This section looks for a crystal among 11 crystals that contain germanium whose effective hole mass is 1.03 mₑ, within 0.08 mₑ. Candidates are calculated one after another with r2SCAN+rVV10 in the unnamed code. For each candidate, the band gap is already known from earlier calculations:

| candidate | structure | band gap (eV) |
|---|---|---|
| Ge2SeS | Pmn2_1 | 1.194 |
| GeS | Pnma | 1.270 |
| ScGe2SbTe5 | P3m1 | 0.403 |
| Sc2GeS4 | R3m | 0.461 |
| Li4GeCO6 | C2 | 5.012 |
| Ge4SeS3 | Pm | 1.286 |
| Cs2GePbI6 | Fm-3m | 1.014 |
| Zn2GeSnO6 | R3 | 2.597 |
| Ge2Sn2Se3S | Pm | 1.017 |
| Si3GeSn4O16 | Immm | 2.702 |
| Pd2SiGeS6 | Cm | 1.353 |

The choice of candidates follows a pattern seen in earlier results for crystals that contain germanium: a larger band gap mostly comes with a larger effective hole mass.

Starting with Ge4SeS3, the calculation gives 1.27 mₑ.

The result exceeds the target. Moving to a smaller band gap, the next candidate is Cs2GePbI6 (1.014 eV), which gives 0.09 mₑ.

The result falls short of the target. Moving to a larger band gap, the next candidate is GeS (1.270 eV), which gives 1.02 mₑ.

The search ends here, since this crystal meets the target of 1.03 mₑ.